### Sifting through crystals that contain manganese for a given Fermi velocity

Calculations with rVV10 in VASP 6.6.1 are made one candidate at a time, to find which of 8 crystals that contain manganese has a Fermi velocity of 0.78 ×10⁵ m/s, within 0.06 ×10⁵ m/s. As a starting point, here is the mean nearest-neighbour distance of each candidate from earlier calculations.

| candidate | structure | mean nearest-neighbour distance (Å) |
|---|---|---|
| MnCoNiSn | F-43m | 2.628 |
| Mn2PCl | P3m1 | 2.350 |
| MnBN2 | P-6m2 | 1.642 |
| VMn | WC type | 2.573 |
| MnCoNiGe | F-43m | 2.520 |
| MnCoNiSi | F-43m | 2.462 |
| Mn2PI | P3m1 | 2.419 |
| MnCoNiPb | F-43m | 2.686 |

Guided by earlier results for crystals that contain manganese, the search relies on the finding that those with a larger mean nearest-neighbour distance mostly show a higher Fermi velocity.

1. Starting with Mn2PCl, the calculation gives 2.06 ×10⁵ m/s.
2. Above the target, then. Next in line is MnBN2, chosen for its smaller mean nearest-neighbour distance of 1.642 Å, and it gives 0.79 ×10⁵ m/s.

That matches the target of 0.78 ×10⁵ m/s, so this crystal is the one sought.